Screening crystals of space group R-3c that contain oxygen by transverse speed of sound

We look for a transverse speed of sound of 4.8 km/s, within 0.1 km/s, among 10 crystals of space group R-3c that contain oxygen. One crystal is calculated at a time. The method is PBE, and the program is the unnamed code.

For reference, the table gives the volume per atom of all candidates. The numbers are from earlier calculations.

```
candidate,volume per atom (Å³)
AlBO3,8.16
Y2O3,14.78
AlInO3,10.28
GaBO3,8.91
CoCO3,9.55
InBO3,10.88
Rh2O3,10.84
ScInO3,12.68
MnCO3,10.51
CdCO3,12.00
```

Earlier results for crystals of space group R-3c that contain oxygen show a trend. Those with a larger volume per atom mostly have a lower transverse speed of sound. This trend guides the choice of candidates.

The first crystal tried is MnCO3, with a transverse speed of sound of 3.4 km/s. The value falls short of the target. The search moves to a smaller volume per atom. AlBO3 has 8.16 Å³ and gives 6.2 km/s. A straight line through the last two results puts the target at a volume per atom of about 9.34 Å³. Of the crystals left, CoCO3 comes nearest, with 9.55 Å³. It gives 3.5 km/s. By a straight line through the last two results, the target lies near a volume per atom of 8.88 Å³. The next candidate is GaBO3, with 8.91 Å³. It gives 4.5 km/s. The search stops with no crystal found. To fit, a crystal would need a volume per atom of at least 8.16 Å³ and at most 8.91 Å³. This follows from the results of four runs and from the rule used to pick candidates. No remaining candidate has such a volume per atom. The nearest value came from GaBO3, which has 4.5 km/s.